Sought: the thickness of a film with (10-10) faces that gives AlP (wurtzite) a minimum direct gap of 1.925 eV, within 0.002 eV. All runs were made with PBE+D3(BJ) in SIESTA. All calculations were performed on structures previously relaxed with LDA. No settings other than 6.6, 10, 13.3 and 16.6 Å were considered in the calculations.

First, a run at 13.3 Å is performed, giving 1.930 eV. As the value is too high and a single run gives no direction, a further run at 16.6 Å is required. It gives 1.924 eV. The deviation from the target is within the tolerance. The search was therefore closed.